## Finding the isotropic strain that gives SiC (zinc blende) a target shortest interatomic distance

Which isotropic strain brings the shortest interatomic distance of SiC (zinc blende) to 1.876 Å, give or take 0.003 Å? The answer comes from r2SCAN calculations in the unnamed code. At present, the runs are limited to -3, -2.5, -2, -1.5, -1, -0.5 and 0 %.

The search opens with a run at 0 %, which gives 1.886 Å.
The value so far is too high. Since stretching the lattice lengthens the bonds, the next run uses -0.5 %, which gives 1.877 Å.
With the target of 1.876 Å met within the tolerance, the search ends.